# Searching among crystals that contain yttrium for a wanted band gap

Calculations with SCAN in VASP 6.6.1 are used to identify which of 11 crystals that contain yttrium reaches a band gap of 2.61 eV, within 0.20 eV, by taking the candidates one at a time. The structures used here were not relaxed with the same method but had been relaxed beforehand with LDA.

Each candidate's mean atomic mass, known beforehand, appears in the table that follows.

```
candidate     structure  mean atomic mass (u)
YInAg4            F-43m                   106
DyY             WC type                   126
LiYS2O8            Amm2                    24
YScTa2O8             C2                    52
LuYTa2O8             C2                    63
YAgS2O8            Amm2                    32
YClO             P4/nmm                    47
LuY             WC type                   132
YCuS2O8            Amm2                    29
YInAg2Au2          Imm2                   136
LuY2ScTa4O16         C2                    57
```

Earlier results for crystals that contain yttrium show that those with a higher mean atomic mass mostly have a smaller band gap. This trend guides the choice of which candidate to try next. For the first candidate, LuY, the band gap is found to be 0.00 eV. Because the last value is too low, the next candidate should have a lower mean atomic mass. LuYTa2O8, at 63 u, is chosen and yields 4.43 eV. Being above the target, the result points toward a higher mean atomic mass, so we calculate YInAg4 (106 u) and find 0.00 eV. The results gathered so far, read alongside the rule that steered the search, point to a mean atomic mass somewhere between 63 u and 106 u for the crystal we are looking for. None of the remaining candidates lies in that range, so the search stops here. Of all the crystals computed, LuYTa2O8 came nearest, at 4.43 eV.